Volume per atom of LiNbO3 (Pna2_1) as a function of biaxial strain in the (001) plane

Calculations with PBEsol in VASP were used to find the biaxial strain in the (001) plane giving LiNbO3 (Pna2_1) a volume per atom of 10.68 Å³, within 0.03 Å³. Only the settings -1.2, 0, +1.2 and +2.4 % were available for the runs.

A first run at 0 % gave 10.51 Å³.

The result up to this point was too low, and stretching a crystal usually gives it more volume. The search therefore went on with +1.2 %, which gave 10.69 Å³. This was close enough to 10.68 Å³, and the search was closed after two runs.